**Tuning the transverse strain of GaInN2 (P3m1) by strain along [0001] under uniaxial stress**

This section reports on a search for the strain along [0001] under uniaxial stress at which GaInN2 (P3m1) attains a transverse strain of -0.139 %, with a tolerance of 0.030 %. All runs use PET-OMAD-S in UPET 0.3.1. It should be noted that results can be obtained only at -1, -0.5, +0.5 and +1 %.

The initial run was made at +1 % and produced -0.248 %. The value obtained so far is too low. Since a crystal that is stretched in one direction usually shrinks across it, the next run was made at +0.5 %, which gives -0.125 %.

The search is therefore complete, having required two runs in total. An interpolation between the runs indicates that a value of exactly -0.139 % corresponds to roughly +0.557 %.